Share of Hf replaced by Ti as a means to set the band gap of ZrHf3O8 (P-42m)

This section finds the share of Hf replaced by Ti at which ZrHf3O8 (P-42m) has a band gap of 2.925 eV, within 0.100 eV. The runs use PW91 in PySCF 2.15.1. Before these calculations, the structures were relaxed with r2SCAN. The calculations cover only the settings 0, 33.3, 66.7 and 100 %.

At 33.3 %, the first run gives 3.361 eV. The result is too high, but one run cannot show which way to move. A second run at 0 % gives 4.431 eV.

The value moved away from the target. So the next run is at 66.7 %, on the other side. It gives 2.897 eV. This lies close enough to the target of 2.925 eV. The search stops after three runs.